Target: a lattice parameter a of 2.7286 Å (tolerance 0.0006 Å) for CoBC (P-6m2), adjusted through the pressure. Method: PBEsol, SIESTA 5.4.2. Calculations are available only at 0, 1.5, 3 and 6 GPa.

The initial calculation at 0 GPa yields 2.7405 Å. The result is too high. The side of the next step is fixed by the fact that pressure usually shortens the lattice parameters, and the run at 1.5 GPa gave 2.7376 Å. A straight line through the last two runs reaches the target at about 6.2 GPa. The nearest available setting is 6 GPa, which gives 2.7286 Å. With this result inside the tolerance, the search is complete. It required three runs.